Candidates with a given density of states near the Fermi level from crystals that contain nickel

For 11 crystals that contain nickel, the question is which one has a density of states near the Fermi level of 2.035 states/eV per atom, give or take 0.030 states/eV per atom. The density of states near the Fermi level of each candidate is calculated in turn with PBE in CP2K 2026.2. Before these calculations, the crystal structures had been relaxed with PBEsol.

For each candidate, the table gives the mean atomic mass, which is known beforehand.

| candidate | mean atomic mass (u) |
|---|---|
| NiS (NiAs type) | 45.38 |
| NiPt3 (C2/c) | 160.98 |
| Al3Ni2Cu (P4mm) | 43.65 |
| NiSi (Pnma) | 43.39 |
| Fe3Ni2 (C2/m) | 56.98 |
| La2MnNiS6 (Fm-3m) | 58.38 |
| NiSi (Pmmn) | 43.39 |
| NiPd2RuGe2 (P-6m2) | 86.31 |
| CoNi2IrSi4 (Pm) | 60.11 |
| Al3CoNiRu (P4mm) | 49.94 |
| NbAlCoNi (Pmmm) | 59.38 |

For crystals that contain nickel, earlier results suggest that the density of states near the Fermi level is mostly higher where the mean atomic mass is higher. Candidates are chosen with this in mind. For La2MnNiS6, the first candidate, the result is 0.340 states/eV per atom. With the result too low, NiPt3 follows, having a higher mean atomic mass of 160.98 u. It gives 2.025 states/eV per atom. That makes it the crystal sought, and the search stops after two runs.